Log: maximum zone-centre phonon frequency without LO shift of Mg2TeSe (I-42d) as a function of biaxial strain in the (001) plane

Question for this entry: at which biaxial strain in the (001) plane does the maximum zone-centre phonon frequency without LO shift of Mg2TeSe (I-42d) come to 293.2 cm⁻¹ (within 1.0 cm⁻¹)? I answer it with PBEsol runs in the unnamed plane-wave code. My runs have to be done at one of -2.4, -1.2, 0, +1.2 and +2.4 %.

Starting at -1.2 %, I get 305.9 cm⁻¹. Above target. One run is not enough to choose a direction, so next is -2.4 %, giving 312.3 cm⁻¹. Drawing a straight line through the last two points puts the target near +1.2 %. At +1.2 %, the nearest available, the result is 293.8 cm⁻¹. This one is within tolerance: 293.8 cm⁻¹ at +1.2 %, after three runs.